The target is a surface energy of 0.524 J/m², within 0.010 J/m². The candidates are 10 films with (11-20) faces. Each run uses Stillinger-Weber in LAMMPS on one candidate. Previous calculations provide the mean nearest-neighbour distance of all candidates. The table below lists them.

| candidate | crystal structure | film | mean nearest-neighbour distance (Å) |
|---|---|---|---|
| ZnCdSeS(11-20) | R3m | 8.2 Å | 2.437 |
| Cd5Te4S(11-20) | R3m | 9.0 Å | 2.716 |
| HgSe(11-20) | wurtzite | 6.6 Å | 2.634 |
| Hg3TeS2(11-20) | P3m1 | 6.6 Å | 2.581 |
| Cd2SeS(11-20) | P3m1 | 8.4 Å | 2.549 |
| Cd2TeS(11-20) | R3m | 8.9 Å | 2.598 |
| ZnSe(11-20) | wurtzite | 6.1 Å | 2.455 |
| Cd2HgS3(11-20) | P3m1 | 8.3 Å | 2.528 |
| Cd4Te2SeS(11-20) | R3m | 11.0 Å | 2.648 |
| Cd3Hg2SeS4(11-20) | R3m | 8.5 Å | 2.536 |

The choice of candidates is guided by earlier results. For films with (11-20) faces, those with a larger mean nearest-neighbour distance mostly have a lower surface energy. ZnCdSeS(11-20) is calculated first. It gives 0.860 J/m². The target is lower than this. A larger mean nearest-neighbour distance is needed. HgSe(11-20), with 2.634 Å, yields 0.532 J/m². This is within the tolerance. This crystal is the one sought.